Which biaxial strain in the (0001) plane gives Si5SnC6 (R3) a band gap of 2.02 eV, within 0.02 eV? We find out by calculation with PBEsol in ABINIT 10.8.3. Only the settings -1.6, -0.8, 0, +0.8 and +1.6 % are open to us.

First run: at 0 %, the result is 2.23 eV. This value is too high. One run does not show which way to go. So a second run is made at -0.8 %, and it gives 2.13 eV. A straight line through the last two runs reaches the target at about -1.68 %. The nearest available setting is -1.6 %. It gives 2.01 eV. The result is close enough to 2.02 eV. The search is complete after three runs.